For VBiS4 (P2/m), runs with PBE+D3(BJ) in VASP 6.6.1 were used to locate the strain along [010] under uniaxial stress that gives a volume per atom of 20.035 Å³ ± 0.020 Å³. The search is restricted to the computed settings, namely -1.5, -0.75, 0, +0.75 and +1.5 %.

The search begins at 0 %, where the result is 20.201 Å³. As stretching a crystal usually gives it more volume, and the value obtained so far was too high, the search continued with −0.75 %. The result was 20.117 Å³. A linear estimate from the last two results places the target near −1.48 %. The closest setting, −1.5 %, gives 20.031 Å³. As the result falls within the tolerance, the search is complete.